Target: a mean nearest-neighbour distance of 1.893 Å for W3MoO12 (P4/mmm), within 0.001 Å. Setting varied: biaxial strain in the (001) plane. Each run is calculated with PBEsol in Quantum ESPRESSO. The workflow accepts -1, -0.5, 0, +0.5 and +1 % as settings and no others.

The search starts at 0 %, where the result is 1.900 Å. The result is too high, and because stretching a crystal usually moves its atoms apart, the search moves to −1 %. This run gives 1.886 Å. A straight line through the last two runs reaches the target at about −0.50 %. The nearest available setting is −0.5 %, which gives 1.893 Å. This value is close enough to the target, and the search stops here.